We want to find the pressure at which TiRuO3 (R3c) has a mean nearest-neighbour distance of 1.953 Å, allowing a tolerance of 0.001 Å. The calculations use r2SCAN in VASP. The available settings for this search are 0, 2.5, 5 and 10 GPa, so the answer has to be taken from these alone.

The initial setting is 0 GPa, and it gives 1.962 Å. With the value too high, the choice of the next setting follows from the fact that pressure usually brings the atoms closer together. Accordingly, 2.5 GPa is tried next, and it yields 1.958 Å. Based on a linear estimate through the last two runs, the target should lie at about 5.6 GPa. At 5 GPa, the nearest available setting, the result is 1.953 Å. This is within the tolerance, and the search ends with three runs in total.